At which biaxial strain in the (0001) plane does the density of Al5GaN6 (P31m) reach 3.816 g/cm³, to within 0.006 g/cm³? Calculations with SevenNet-l3i5+D3(BJ) in SevenNet 0.13.0 are used to find out. Runs are possible at -0.8, 0, +0.8 and +1.6 % and at no other settings.

We begin at +0.8 %, which gives 3.734 g/cm³. As things stand the result is too low. We know that stretching a crystal usually lowers its density, and this points towards 0 %. That setting gives 3.776 g/cm³. A straight line through the last two runs reaches the target at about -0.76 %. The nearest available setting is -0.8 %, which gives 3.819 g/cm³. The result falls within the tolerance, so no further runs are needed. In all, three runs were made.